Suppose we want a crystal with a band gap of 0.474 eV, give or take 0.030 eV, among 15 crystals that contain zirconium. We calculate the band gap of the candidates one by one with rev-vdW-DF2, using Quantum ESPRESSO. The table below lists the mean nearest-neighbour distance for each candidate, taken from earlier calculations.

```
candidate   structure  mean nearest-neighbour distance (Å)
ZrSeS2             Pm                               2.4101
ZrSeS            P2/m                               2.6096
ZrHf2S6         P-3m1                               2.5547
ZrSe2            R-3m                               2.6955
ZrTiTe4         P-3m1                               2.8385
Zr3TiSe8        P-3m1                               2.6313
ZrSeS            C2/m                               2.5982
Zr2PtS6         P-31m                               2.4729
ZrHfTeSe3        P3m1                               2.7177
ZrHf4Se10       P-3m1                               2.6820
ZrHf2TiSe8      P-3m1                               2.6512
Zr2Te3Se         P3m1                               2.8506
ZrHfS4           C2/m                               2.5519
ZrSn3Se8        P-3m1                               2.7190
ZrHf3Se8         C2/m                               2.6797
```

To choose among the candidates, we relied on a trend seen in earlier results for crystals that contain zirconium: a larger mean nearest-neighbour distance mostly goes with a smaller band gap.

1. The calculation for ZrSeS2, the first candidate, gives 0.687 eV.
2. Since we are above the target, we look for a larger mean nearest-neighbour distance. For Zr2PtS6 it is 2.4729 Å, and the result is 1.131 eV.
3. Against the rule of thumb, Zr2PtS6 takes us further from the target. The mean nearest-neighbour distance is clearly not the whole story, but the search goes on. Since we are above the target, we look for a larger mean nearest-neighbour distance. For ZrHf4Se10 it is 2.6820 Å, and the result is 0.318 eV.
4. A linear estimate from the last two results points to a mean nearest-neighbour distance of roughly 2.6419 Å. Among the crystals not yet calculated, ZrHf2TiSe8 is nearest at 2.6512 Å, and we obtain 0.000 eV.
5. The result for ZrHf2TiSe8 moved away from the target, against the rule of thumb. So the mean nearest-neighbour distance is not all that counts, and we continue the search. We need to bring the value up, so the next crystal should have a smaller mean nearest-neighbour distance. We pick ZrHf2S6 (2.5547 Å) and get 0.792 eV.
6. If the result changes linearly with the mean nearest-neighbour distance through the last two points, the target lies at about 2.5934 Å. We therefore take ZrSeS (C2/m), whose mean nearest-neighbour distance of 2.5982 Å is the closest left, and get 0.490 eV.

With this result the crystal meets the requirement, and the search stops.